Finding the thickness of a film with (110) faces that gives PdIr (P4/mmm) the wanted surface energy

The goal is a surface energy of 1.903 J/m², within 0.010 J/m², for PdIr (P4/mmm). The setting to adjust is the thickness of a film with (110) faces, and each run uses MACE-MPA-0 in MACE 0.3.16. The settings that can be run are 3.9, 5.8, 7.8 and 9.7 Å, and nothing in between.

A first calculation at 7.8 Å yields 2.094 J/m². At this point the result is too high, but one run cannot show the direction. A second run at 9.7 Å yields 2.110 J/m².

That moved away from the target. Turning to the other side, a run at 5.8 Å gives 2.088 J/m². Since the last step did not go far enough, we continue to 3.9 Å and get 1.897 J/m². Since this is within the tolerance, no further runs are needed. In total the search took four runs.